The pressure is adjusted until the minimum direct gap of AlB5N6 (Amm2) lies within 0.020 eV of 2.790 eV. Each run uses rev-vdW-DF2 as implemented in Quantum ESPRESSO. The search is restricted to 0, 2, 4 and 8 GPa, since runs are possible at these settings alone.

The search begins at 0 GPa, which gives 2.881 eV. The first run was made at an extreme setting. Its result was too high. This left only the settings on one side as candidates. The next choice was 4 GPa, which gave 2.712 eV. The last two runs suggest, by a linear estimate, a setting of about 2.2 GPa. The closest available one is 2 GPa. It gives 2.783 eV. The result meets the target of 2.790 eV within the tolerance. No further run is needed, and the search ends after three runs.